PET-MAD-S 1.6 calculations in UPET are used to identify, among 9 crystals of space group P4/mmm that contain carbon, a crystal whose elastic constant C11 equals 443.3 GPa within 10.0 GPa. One candidate is calculated at a time. Values of the formation energy from earlier calculations are given below for all candidates.

```
candidate,formation energy (eV/atom)
VMoC2,-0.2308
TiVCN,-1.2424
Hf2TaNbC4,-0.9243
Li4Cd2CS2,-0.3607
ZrVCN,-0.9953
ZrNbC2,-0.8546
Lu6ZnSnC2,-0.6469
Lu6ZnGeC2,-0.5987
Lu6ZnPbC2,-0.6031
```

The choice of candidates is guided by earlier results for crystals of space group P4/mmm that contain carbon, in which those with a higher formation energy mostly show a lower elastic constant C11. Calculation of the first candidate, Lu6ZnGeC2, gives 214.1 GPa. The result lies below the target, and the next candidate is therefore ZrVCN, whose formation energy is lower at -0.9953 eV/atom. A value of 413.6 GPa is obtained. The value falls short of the target, so a candidate with a lower formation energy is chosen. For TiVCN (-1.2424 eV/atom), 448.4 GPa is obtained. This crystal is therefore the one sought, and the search was ended after three runs.